**Candidate selection for a required elastic constant C12 among crystals that contain boron**

Which of 9 crystals that contain boron has an elastic constant C12 of 54 GPa, within 6 GPa? Candidates are calculated one by one, using MACE-MPA-0 in MACE.

The table below lists the formation energy of every candidate, as obtained in earlier calculations.

| candidate | structure | formation energy (eV/atom) |
|---|---|---|
| Al2GaB3As6 | P3m1 | 0.019 |
| YFeBC | P4mm | -0.232 |
| Al2BN3 | P3m1 | -1.072 |
| GaBP2 | P3m1 | -0.122 |
| Co10B4TeC | I422 | -0.070 |
| AlB4PN4 | R3m | -0.685 |
| ScFeBC | P4mm | -0.283 |
| TaB2 | P6_3/mmc | -0.677 |
| WMoB2 | I4_1md | -0.467 |

In crystals that contain boron, earlier calculations show the elastic constant C12 tending to be lower when the formation energy is higher. Candidates are chosen with this in mind.

The first candidate is AlB4PN4, with an elastic constant C12 of 150 GPa.

The value exceeds the target. We therefore moved to YFeBC, whose formation energy is higher at -0.232 eV/atom, and obtained 90 GPa.

Since the value is too high, the search moves to a higher formation energy and takes Co10B4TeC (-0.070 eV/atom), which yields 200 GPa.

Co10B4TeC departs from the rule of thumb, its result lying further from the target, so the formation energy alone is an imperfect guide. Being too high, this points towards a higher formation energy. The candidate Al2GaB3As6, with a formation energy of 0.019 eV/atom, gives 53 GPa.

That matches the target of 54 GPa, so this is the crystal being looked for.